At which share of Bi replaced by Y does BiCl3 (ReO3 type) have a lattice parameter a of 5.302 Å? A deviation of up to 0.008 Å is accepted. The search uses PBEsol calculations run in Quantum ESPRESSO 7.5. No runs can be made at settings other than 0, 25, 50, 75 and 100 %.

Run 1: 75 %. Result: 5.262 Å. The value falls short of the target. One result does not fix the direction. A second run at 100 % yields 5.220 Å. By a straight line through the last two points, the target lies near 51 %. 50 % is the nearest setting available. It yields 5.301 Å. The tolerance is met. The search concludes with three runs in total.